A target ionisation energy among films with (010) faces

The target is an ionisation energy of 6.103 eV, with a tolerance of 0.080 eV, among 11 films with (010) faces. Each candidate is calculated in turn with PBE+D3(BJ) in GPAW 26.7.0. For the crystal structures, a prior relaxation with PBE was used.

The table below lists the band gap of each candidate, taken from earlier calculations.

```
candidate       crystal structure    film  band gap (eV)
Hg3TeSe2(010)                Imm2   6.8 Å           0.57
Al2O3(010)                   Pnnm  14.6 Å           3.22
Al4SbAsP2(010)                 Cm  10.1 Å           0.70
Ga3SbAsP(010)                  Cm   4.1 Å           1.44
Al2GaP3(010)                   Cc  11.7 Å           1.23
NaBiS2(010)                  Fdd2   8.8 Å           1.22
Ga6As5P(010)                   Cm   6.1 Å           0.40
SiGeN2O(010)                   Cc   5.7 Å           2.08
Ge2N2O(010)                Cmc2_1   8.8 Å           1.72
GeSnO4(010)              P2_12_12   7.7 Å           1.15
AlIn2As2P(010)                 Cm   8.4 Å           1.26
```

Guided by earlier results for films with (010) faces, the search assumes that a larger band gap mostly means a higher ionisation energy. A first calculation for Ga6As5P(010) yields an ionisation energy of 5.109 eV. Too low. The search turns to Al2GaP3(010), whose band gap of 1.23 eV is larger, and finds 5.630 eV. Following a straight line through the previous two results, a band gap of about 1.98 eV should hit the target. The candidate nearest to that is SiGeN2O(010) (2.08 eV), giving 6.155 eV. This crystal is the one that was looked for, found after three runs.